**Which of the films with (100) faces has the wanted ionisation energy**

Task: among 14 films with (100) faces, find one with an ionisation energy of 4.04 eV, within 0.10 eV. Each candidate is calculated in turn with PBEsol in Quantum ESPRESSO 7.5. We already have the band gap of each candidate from earlier calculations. They are listed below.

```
candidate,crystal structure,film,band gap (eV)
Ga2In3P5(100),C2,18.0 Å,1.104
Al4InAs2P3(100),Imm2,8.0 Å,1.070
InCd2CuS4(100),I-42m,5.6 Å,1.131
AlGa2As2N(100),I-4m2,3.7 Å,0.436
Sc3InN4(100),I4/mmm,9.0 Å,1.255
CaLi2GeO4(100),I-42m,5.1 Å,3.485
LiAg2Br3(100),Cmmm,8.4 Å,0.889
Al2In3P5(100),I-4m2,4.0 Å,1.591
Sc2Al2InN5(100),C2/m,8.8 Å,0.267
Zn3Hg2Te5(100),I-4m2,4.4 Å,1.469
GaInO3(100),C2/m,12.7 Å,1.829
SrTiO3(100),I4/mcm,11.0 Å,2.544
TiO2(100),rutile,9.2 Å,2.411
Al2GaP2N(100),Imm2,7.2 Å,0.657
```

Among films with (100) faces, earlier results link band gap and ionisation energy. A larger band gap mostly means a higher ionisation energy. We pick candidates on that basis. GaInO3(100) is calculated first. Its ionisation energy is 6.74 eV. That is too high. So a crystal with a smaller band gap is next: Sc2Al2InN5(100), with 0.267 eV. It gives 4.00 eV. This is the crystal we were looking for.